This section searches 10 crystals that contain beryllium for a formation energy of −0.891 eV/atom within 0.030 eV/atom, calculating one candidate at a time with HSE06 in VASP 6.6.1.

Values of the mean nearest-neighbour distance are available for every candidate from prior calculations. They are given in the table.

| candidate | structure | mean nearest-neighbour distance (Å) |
|---|---|---|
| ZnBeTe2 | Pmc2_1 | 2.50 |
| ZnBeGeSnP4 | Ama2 | 2.29 |
| Be2SiSnAs4 | I-4 | 2.31 |
| MgBeHg2Te4 | P3m1 | 2.68 |
| BeS | P4_2/mnm | 2.08 |
| BeAg2SiS4 | P1 | 2.19 |
| BeCu2GeTe4 | I-4 | 2.50 |
| ZnBeS2 | Pmc2_1 | 2.17 |
| NaBeSb | P6_3/mmc | 2.71 |
| ZnBeSe2 | Pmc2_1 | 2.29 |

The selection relies on a trend found earlier for crystals that contain beryllium: a larger mean nearest-neighbour distance mostly accompanies a higher formation energy. The first candidate is ZnBeTe2, whose formation energy comes out as −0.530 eV/atom. The result exceeds the target. The next candidate is therefore ZnBeSe2, whose mean nearest-neighbour distance is smaller at 2.29 Å. Its result is −0.879 eV/atom. The crystal thus meets the target of −0.891 eV/atom, and no further candidate is examined.